The aim is to find, among 8 crystals that contain calcium, one whose shear modulus comes to 22.03 GPa, within 1.00 GPa. I ran PBE+D3(BJ) in CP2K for one candidate at a time.

The table below lists the volume per atom of each candidate, taken from earlier calculations.

\begin{tabular}{lrr}
\hline
candidate & structure & volume per atom (Å³) \\
\hline
SrCaF4 & P4/mmm & 15.256 \\
Ca3PbO & Pm-3m & 22.679 \\
SrCaGe2O6 & P4/mmm & 11.140 \\
Ca2LiIn & Heusler & 27.594 \\
Ca2LiTl & Heusler & 27.453 \\
Ca2LiGa & Heusler & 25.141 \\
Ba2CaPbO & P4/mmm & 30.360 \\
CaAgAs & P6\_3/mmc & 21.733 \\
\hline
\end{tabular}

Earlier results show that, among crystals that contain calcium, a larger volume per atom mostly goes with a lower shear modulus. This guided which candidate I tried next.

I calculated SrCaF4 first. The result was 34.33 GPa. The value lies above the target, so I went on to CaAgAs, whose volume per atom is larger (21.733 Å³). It gave 33.31 GPa. That is too high, so I moved to a crystal with a larger volume per atom: Ca2LiGa, at 25.141 Å³. It gave 24.04 GPa. From a linear estimate through the last two results, the target lies near a volume per atom of 25.880 Å³. The closest remaining candidate is Ca2LiTl, at 27.453 Å³. It gave 21.91 GPa. With this result within the tolerance, the search is over after four runs, and this is the crystal I was after.